# Finding the biaxial strain in the (0001) plane at which Ta4V6SiGe (P-3m1) reaches a target density of states near the Fermi level

At what biaxial strain in the (0001) plane is the density of states near the Fermi level of Ta4V6SiGe (P-3m1) equal to 1.01 states/eV per atom, within 0.01 states/eV per atom? We answer with WC runs in SIESTA. Structures: relaxed with r2SCAN before the calculations reported here. The available settings are limited to -1, 0, +1 and +2 %.

Start at +2 %: the result is 1.12 states/eV per atom. Too high already at the end setting: this leaves only the settings on one side. Trying 0 % next gives 1.06 states/eV per atom. A straight line through the last two runs reaches the target at about -1.7 %. The nearest available setting is -1 %, which gives 1.01 states/eV per atom. This is within the tolerance, and the search stops here, after three runs.